Volume per atom of YGaN2 (P-4m2) as a function of biaxial strain in the (001) plane

At which biaxial strain in the (001) plane does the volume per atom of YGaN2 (P-4m2) come to 14.768 Å³, within 0.030 Å³? The question is addressed by calculations with PBE, carried out in VASP 6.6.1. Calculations are available only at -3, -2, -1 and 0 %, so the question can be answered only for these settings.

For the first run, at 0 %, the value obtained is 14.947 Å³. Given that stretching a crystal usually gives it more volume, and that the present value is too high, the setting -1 % follows. Its result is 14.837 Å³. A straight line through the last two runs reaches the target at about -1.6 %. The nearest available setting is -2 %, which gives 14.712 Å³. The target 14.768 Å³ falls between the results for -2 % and -1 %, which are adjacent settings. Both miss the tolerance. Closest: -2 %, at 14.712 Å³. A straight line between the two results crosses the target near -1.6 %.

A complete record of the runs, in the order they were made, is given below.

| strain (%) | volume per atom (Å³) |
|---|---|
| 0 | 14.947 |
| -1 | 14.837 |
| -2 | 14.712 |